Calculations with LC-ωPBE in the unnamed code are used to find the strain along [100] under uniaxial stress at which MgVO2 (C2/m) has a mean nearest-neighbour distance of 2.1185 Å, within 0.0020 Å. Calculations can be performed at -1, 0, +1 and +2 % only.

Starting at 0 %, the run returns 2.0966 Å.

It is known that stretching a crystal usually moves its atoms apart. As the value so far is too low, +2 % is the appropriate next setting. It yields 2.1182 Å.

The result matches the target 2.1185 Å within the tolerance, so no further runs are needed.